Which of 12 crystals of space group P3m1 has a maximum zone-centre phonon frequency without LO shift of 434.5 cm⁻¹, within 10.0 cm⁻¹? We answer this one candidate at a time. Each calculation uses PBEsol in SIESTA. From earlier calculations we have the following bulk moduli.

```
candidate,bulk modulus (GPa)
ZnCdO2,128.05
ZnCd3Te2Se2,47.74
AlGa2SbP2,70.04
GaInSb2,45.55
GaInP2,70.32
ZnHg2S3,74.44
Al2PN,111.43
MgCdHgTe3,43.49
Al3AsP2,79.27
GaInAs2,59.70
Al3As2P,76.14
Zn4TeS3,67.51
```

We limit the rule to crystals of space group P3m1. For these, earlier results show that a higher bulk modulus mostly means a higher maximum zone-centre phonon frequency without LO shift. The next candidate is chosen accordingly.

Al2PN is calculated first. Its maximum zone-centre phonon frequency without LO shift is 637.8 cm⁻¹.

This is too high. So a crystal with a lower bulk modulus comes next. That is GaInP2, with a bulk modulus of 70.32 GPa. It gives 352.5 cm⁻¹.

Draw a straight line through the last two points. It meets the target near a bulk modulus of 82.14 GPa. Al3AsP2 is closest, at 79.27 GPa, and yields 438.7 cm⁻¹.

This crystal is the one we were looking for. The search ends.